Strain along [001] under uniaxial stress required for a target Fermi velocity of HfTiCN (P4/mmm)

The strain along [001] under uniaxial stress is sought at which HfTiCN (P4/mmm) has a Fermi velocity of 6.57 ×10⁵ m/s within 0.01 ×10⁵ m/s. Each run is a PBE calculation in CP2K 2026.2. The accessible settings are limited to -1.6, -0.8, 0, +0.8 and +1.6 %.

The first run, at 0 %, gives 6.46 ×10⁵ m/s. This is too low, and one run does not show which way to go, so a second run follows at +1.6 %. It gives 6.35 ×10⁵ m/s. A straight line through the last two runs reaches the target at about -1.60 %. The nearest available setting, -1.6 %, gives 6.57 ×10⁵ m/s. The target 6.57 ×10⁵ m/s is met within the tolerance, which ends the search after three runs.